Our question concerns Pd (fcc): for which thickness of a film with (001) faces is its mean nearest-neighbour distance equal to 2.7358 Å, within a tolerance of 0.0006 Å? We answer it by calculation, using Quantum ESPRESSO with PBEsol. The calculations can be carried out only at the following settings: 3.9, 9.7, 15.5 and 21.3 Å.

The first run, at 3.9 Å, gives 2.6980 Å.

With the first run at an end of the range and its result too low, the remaining candidates lie on one side. 9.7 Å is run next and gives 2.7262 Å.

The change went the right way but fell short. A further step, to 21.3 Å, yields 2.7355 Å.

With this result the target is met within the tolerance. In total the search required three runs.